For LiNbZnO4 (P4_122), the biaxial strain in the (100) plane is varied until the volume per atom comes to 10.96 Å³ within 0.01 Å³, with each run calculated by PBEsol in VASP. For now, the runs are limited to the settings -1, -0.5, 0, +0.5 and +1 %.

A first run at -0.5 % comes out at 10.89 Å³.

At present the value is too low. Physics tells us that stretching a crystal usually gives it more volume, so +0.5 % comes next. Its result is 11.03 Å³.

The linear estimate through the last two points is about 0.00 %. At 0 %, the nearest setting available, the result is 10.96 Å³.

That is close enough to 10.96 Å³, and the search stops after three runs.

All of the runs mentioned above appear in the following table, in the order they were carried out.

```
strain (%)  volume per atom (Å³)
-0.5                       10.89
0.5                        11.03
0                          10.96
```